At which biaxial strain in the (001) plane does the mean nearest-neighbour distance of Ge2Se3S (C2) reach 2.3222 Å, within 0.0005 Å? Calculations with PBEsol in VASP answer this. Calculations are available only at the following settings: -2.4, -1.2, 0, +1.2 and +2.4 %.

At 0 %, the result is 2.3175 Å. So far the result is too low. It is known that stretching a crystal usually moves its atoms apart. The search therefore continues with +2.4 % and obtains 2.3225 Å.

The result is close enough to the target of 2.3222 Å, and the search stops here. Exactly 2.3222 Å would follow at about +2.26 %, interpolated between the runs.